Calculations with LDA in CP2K are made, one candidate after another, to find which of 9 crystals with the rock-salt structure reaches an effective hole mass of 0.37 mₑ within 0.02 mₑ.

Earlier calculations provide the minimum direct gap for every candidate. These values are given in the following table.

| candidate | minimum direct gap (eV) |
|---|---|
| CaO | 3.770 |
| NaCl | 4.989 |
| CaTe | 2.470 |
| InF | 0.510 |
| MgS | 3.536 |
| NaBr | 4.064 |
| TlF | 1.582 |
| MgSe | 2.346 |
| CaS | 2.994 |

For crystals with the rock-salt structure, previous results indicate that the effective hole mass is mostly larger where the minimum direct gap is larger. The choice of the next candidate is based on this trend.

1. Starting with NaBr, one obtains an effective hole mass of 0.89 mₑ.
2. Being too high, this result points to a crystal with a smaller minimum direct gap. The choice falls on TlF (1.582 eV), which yields 0.37 mₑ.

Its value lies within the tolerance, and this crystal is accordingly the one that was sought. The search required two runs.